Crystals that contain potassium: looking for a chosen band gap

Here the task is to find, among 16 crystals that contain potassium, a crystal whose band gap is 0.512 eV, with a tolerance of 0.100 eV. Each candidate is calculated separately with LDA, running GPAW. For the structures I relied on a prior relaxation with PBEsol, a separate method from the one behind these numbers.

Each candidate comes with a known mean atomic mass, given in this table.

```
candidate	mean atomic mass (u)
CsKPb2I6 (P4/mmm)	134.78
K4ZnP2 (R-3m)	40.53
KLiNb2O6 (R32)	32.78
K2Hg2SbAs (P-6m2)	112.68
KLiTa2O6 (Cmmm)	50.39
K4Ag2BiAs (Amm2)	82.00
K3Sb (P6_3/mmc)	59.76
K2CdSe2O6 (R-3m)	40.41
K2Hg3Ge2S8 (C2)	72.11
KSe3I (R3m)	80.58
CsKTlAgCl6 (P4/nmm)	69.70
K2PdBr4 (P4/mmm)	72.03
KMnBi (P4/nmm)	101.01
KYSn2O6 (P4/mmm)	46.14
K4TiCO6 (C2)	26.02
K3NbO8 (I-42m)	28.18
```

Among crystals that contain potassium, a higher mean atomic mass has mostly gone with a smaller band gap in earlier results, so I let that steer the search.

For K2Hg3Ge2S8, the first candidate, I find 1.327 eV. That is too high, so I turn to a crystal with a higher mean atomic mass: KMnBi, at 101.01 u. It gives 0.503 eV. This is close enough to the target of 0.512 eV, so I stop here with this crystal after two runs.